# The volume per atom of MgZn3O4 (P3m1) as a function of biaxial strain in the (10-10) plane

At what biaxial strain in the (10-10) plane is the volume per atom of MgZn3O4 (P3m1) equal to 11.97 Å³, within 0.01 Å³? We settle this with SevenNet-0+D3(BJ) calculations in SevenNet. Only the settings -1.5, -1, -0.5 and 0 % can actually be computed here.

A first run at -1 % comes out at 11.99 Å³.
So far the result is too high. We know that stretching a crystal usually gives it more volume. That points us to -1.5 %, and this run gives 11.93 Å³.
The target of 11.97 Å³ lies between the results for -1.5 % and -1 %, but neither is within the tolerance. The closest is -1 %, with 11.99 Å³. A straight line between the two results would reach the target at about -1.17 %.